Calculations with PET-MAD-S 1.6 in UPET are used to find, among 13 crystals that contain arsenic, one with an elastic constant C11 of 165 GPa within 5 GPa. Each calculation treats a single candidate. Values of the mean nearest-neighbour distance are available for every candidate from prior calculations. They are given in the table.

| candidate | mean nearest-neighbour distance (Å) |
|---|---|
| Ga2In4Sb3As3 (P3m1) | 2.64 |
| AlB2As3 (I-4m2) | 2.17 |
| LiAs (P4/mmm) | 2.82 |
| GaTlAs2 (P4/mmm) | 2.76 |
| Ba2Cu2AsP (P-6m2) | 2.76 |
| AlIn2Sb2As (I-4m2) | 2.67 |
| RbSnAs (P6_3mc) | 2.97 |
| Al2BAs2P (I-4m2) | 2.27 |
| MgSn2As2 (R-3m) | 2.78 |
| Sr2TlAsI2 (P-6m2) | 3.32 |
| Sr2Ag2PbAs (P-6m2) | 2.94 |
| Zn6As3P (R-3m) | 2.47 |
| CsSr2AsI2 (P-6m2) | 3.38 |

For crystals that contain arsenic, previous calculations indicate that the elastic constant C11 is mostly lower where the mean nearest-neighbour distance is larger. The candidates are selected on this basis. Starting with GaTlAs2, one obtains 68 GPa. Since the value is too low, the search moves to a smaller mean nearest-neighbour distance and takes AlB2As3 (2.17 Å), which yields 198 GPa. A straight line through the last two results places the target at a mean nearest-neighbour distance of about 2.32 Å. Of the remaining candidates, Al2BAs2P comes nearest (2.27 Å), and it gives 167 GPa. Since this crystal matches the target of 165 GPa, the search concludes with it.